Adjusting the share of Si replaced by Ge to set the lattice parameter c of Si3Sn (P3m1)

Calculations with GFN1-xTB in tblite 0.8.0 were made to find at which share of Si replaced by Ge the lattice parameter c of Si3Sn (P3m1) would come to 6.793 Å, with a tolerance of 0.001 Å. Only the settings 0, 33.3, 66.7 and 100 % were open to calculation.

The value obtained in the first run, at 33.3 %, was 6.796 Å. As the result lay above the target and the direction was not yet known, a second run was made at 100 %. This gave 6.892 Å.

The previous step had been in the wrong direction. A run on the opposite side, at 0 %, gave 6.793 Å. It fell within the tolerance, so the search stopped at this point.